### Which of the crystals of space group Cm has the shear modulus we want

Let's search 11 crystals of space group Cm for one whose shear modulus comes to 138.3 GPa, within 5.0 GPa, calculating one candidate at a time with PET-OMat-S in UPET 0.3.1. From earlier calculations we already know the mean nearest-neighbour distance of each candidate:

```
candidate    mean nearest-neighbour distance (Å)
ZnCdCu2O4                                 2.0011
GaIn7Sb7N                                 2.6535
Al3Ga3Bi2N4                               2.1138
Y3Sc2InN6                                 2.3266
Sc2GaIn3N6                                2.2196
Al5GaSb3P3                                2.4670
BaMg2Al2                                  2.9365
In5AsP3N                                  2.4385
Ta2CrW3C6                                 2.1762
AlGa4InSb6                                2.7026
Zr3Hf2MoN6                                2.2403
```

Going by earlier results for crystals of space group Cm, those whose mean nearest-neighbour distance is larger mostly have a shear modulus that is lower. That steers the next pick.

We start with AlGa4InSb6, whose shear modulus comes out as 25.6 GPa. This undershoots. The search turns to Ta2CrW3C6, whose mean nearest-neighbour distance is smaller at 2.1762 Å. The result is 204.9 GPa. From a straight line through the last two results, we'd want a mean nearest-neighbour distance around 2.3717 Å. That points to Y3Sc2InN6 (2.3266 Å), with a result of 107.4 GPa. If the change between the last two results were linear, the target would sit at a mean nearest-neighbour distance of about 2.2789 Å. Among those left, Zr3Hf2MoN6 is closest at 2.2403 Å. It gives 138.3 GPa. So this is the crystal we were looking for.